The question is at which pressure the volume per atom of ZrTiO4 (I4_1md) reaches 11.306 Å³, within 0.030 Å³. Calculations with PBEsol in VASP 6.6.1 answer it. Runs are available only at 0, 3, 6, 9 and 12 GPa.

The first setting is 3 GPa. It gives 11.370 Å³.

So far the result is too high. Because pressure lowers the volume per atom, the search moved to 9 GPa. That run gave 11.086 Å³.

Since the target is between the results at 3 GPa and 9 GPa, the next run is at 6 GPa. It gives 11.223 Å³.

The result for 3 GPa lies on one side of 11.306 Å³, and the result for 6 GPa lies on the other. No setting lies between 3 GPa and 6 GPa. Neither result is close enough. The nearer result belongs to 3 GPa and is 11.370 Å³. A linear estimate for the target setting is about 4.3 GPa.